We seek the pressure at which Tl3AsS3 (R3m) has a density of 7.24 g/cm³, to within 0.02 g/cm³. The answer comes from PBEsol calculations run in VASP 6.6.1. Calculations are available only at 0, 0.5, 1 and 1.5 GPa.

The first setting tried is 0.5 GPa. It gives 7.39 g/cm³. So far the value is too high. The relevant fact is that pressure raises the density. Accordingly, 0 GPa is tried next. Its result is 7.25 g/cm³. This result is within the tolerance. No further run is needed.